## Pressure as a means of setting the lattice parameter c of Al6CuRu2 (C2/m)

The question addressed here is what pressure gives Al6CuRu2 (C2/m) a lattice parameter c of 9.450 Å, within 0.010 Å. It is answered by a sequence of PBE calculations in GPAW. Calculations are available only at the following settings: 0, 2.5, 5 and 10 GPa.

A first calculation at 10 GPa returns 9.334 Å. So far the result is too low. It is known that pressure usually shortens the lattice parameters. The search therefore moves to 5 GPa, which yields 9.452 Å. This lies within the tolerance around the target of 9.450 Å, and the search ends after two runs. If the runs are interpolated, a value of precisely 9.450 Å corresponds to a setting of approximately 5.08 GPa.